Task: find, among 11 crystals that contain cadmium, a crystal whose formation energy is −0.459 eV/atom (tolerance 0.060 eV/atom). Method: SevenNet-l3i5, program: SevenNet 0.13.0, one candidate per run.

The following table lists the volume per atom of each candidate, known from earlier calculations.

| candidate | structure | volume per atom (Å³) |
|---|---|---|
| TlCdAg2 | Pmm2 | 21.70 |
| Cd4Te2SeS | P4/mmm | 25.66 |
| CdCoSi2As2 | R3m | 17.62 |
| CdSbO3 | R3 | 14.14 |
| CdSiO3 | C2/m | 11.04 |
| MnCdSe2 | P-3m1 | 22.30 |
| ZnCdO2 | Pmc2_1 | 14.60 |
| Mg3CdHg2Te6 | Pm | 35.84 |
| ZnCdTe2 | P3m1 | 33.02 |
| Mg2ZnCd3O6 | P2/m | 12.36 |
| CdCu2SnSe4 | I-42m | 25.38 |

The choice is guided by earlier results for crystals that contain cadmium: in these, a larger volume per atom mostly comes with a higher formation energy.

For CdCu2SnSe4, the first candidate, the calculated formation energy is −0.376 eV/atom. The last result is too high, so the next candidate has a smaller volume per atom: MnCdSe2, with 22.30 Å³. It gives −0.432 eV/atom. This crystal meets the target −0.459 eV/atom within the tolerance, so it is the one sought. The search ends after two runs.